### Which of the crystals of space group P4/mmm reaches a target density

We search among 12 crystals of space group P4/mmm for one with a density of 4.3 g/cm³ within 0.2 g/cm³, computing one candidate at a time with r2SCAN in VASP.

The candidates and their known mean atomic mass are:

```
candidate   mean atomic mass (u)
TiInP2                        56
AlCd7                        102
TiTaVAl5                      52
Ba2TiPbO6                     63
CaPd2As2                      81
TiAlRh2                       70
FePd                          81
KScNb2O6                      37
LaYN2                         64
Ge4Te3Se                      94
Hf2TiPb3O9                    78
ScMn2AlC                      39
```

Among crystals of space group P4/mmm, a higher mean atomic mass mostly goes with a higher density, according to earlier results. We use this to pick the next candidate.

We start with LaYN2. The calculation gives 6.3 g/cm³. The result lies above the target. We move to a lower mean atomic mass and choose ScMn2AlC (39 u), which yields 4.3 g/cm³. This crystal matches the target of 4.3 g/cm³, and the search stops after two runs.